### Finding the strain along [100] under uniaxial stress at which Y2Sc3N5 (C2/m) reached a chosen uniaxial stress

I wanted to know at which strain along [100] under uniaxial stress the uniaxial stress of Y2Sc3N5 (C2/m) would come to 5.446 GPa, within 0.500 GPa. This was worked out with PBEsol calculations in VASP. The only settings at which runs could be carried out were -1.6, -0.8, +0.8 and +1.6 %.

I started at -1.6 %, which gave -5.493 GPa.

At this point the value was too low. From physics, more stretching needs more tensile stress. Following this, -0.8 % was run next and gave -2.757 GPa.

From a straight line through the two most recent runs, the target lay at about +1.60 %. The next run was made at +1.6 %, the nearest available setting, and gave 5.498 GPa.

This was within the tolerance of the target, so the search ended.